The aim is to find the biaxial strain in its plane at which the mean nearest-neighbour distance of PtSe2 (single layer) reaches 2.5119 Å, within 0.0020 Å. Calculations with PBEsol in GPAW are used. Calculations are available only at -1.5, 0, +1.5 and +3 %.

At 0 %, the first run yields 2.4996 Å.

The result so far is too low. The search continues on the side indicated by the fact that stretching a crystal usually moves its atoms apart, with +3 % giving 2.5230 Å.

Fitting a straight line to the last two runs puts the target near +1.6 %. At +1.5 %, the nearest available setting, the result is 2.5108 Å.

With the target of 2.5119 Å met within tolerance, no further run is needed. The search took three runs.